Matching a required maximum atomic spin moment among films with (10-10) faces that contain nickel

The search is for a crystal among 9 films with (10-10) faces that contain nickel whose maximum atomic spin moment is 3.6 μB, within 0.1 μB. Candidates are calculated one at a time with PBE in VASP. For each candidate the density of states near the Fermi level is already known from earlier work of this kind and appears in the table that follows.

```
candidate           crystal structure                     film  DOS within 0.2 eV of the Fermi level (states/eV per atom)
NiAu(10-10)                      R-3m                    4.9 Å                                                      1.390
Fe2Ni(10-10)                    P-3m1                    3.5 Å                                                      1.212
NiPd5(10-10)                    P-3m1                    4.8 Å                                                      1.822
Ni3Cu(10-10)                        –   9 Å, Cu at the surface                                                      1.620
Mn2Fe4Ni3(10-10)                    –  10 Å, Mn at the surface                                                      1.100
MnNiTe2(10-10)                  P-3m1                    3.5 Å                                                      0.698
Ni3Au(10-10)                        –   9 Å, Au at the surface                                                      1.602
Fe4Ni3Ru2(10-10)                    –  10 Å, Ru at the surface                                                      1.253
Mn3Ga2InNi6(10-10)              P-3m1                   10.8 Å                                                      0.697
```

Earlier results for films with (10-10) faces that contain nickel show that those with a higher density of states near the Fermi level mostly have a smaller maximum atomic spin moment. This relation guides the choice among the candidates.

First, Ni3Au(10-10) is calculated. Its maximum atomic spin moment comes out as 0.7 μB.

Too low a result calls for a lower density of states near the Fermi level. The choice falls on MnNiTe2(10-10), whose density of states near the Fermi level is 0.698 states/eV per atom, and it gives 3.9 μB.

The result is too high. The next candidate therefore has a higher density of states near the Fermi level: Mn2Fe4Ni3(10-10), at 1.100 states/eV per atom, which gives 3.7 μB.

This crystal meets the target, and the search ends after three runs.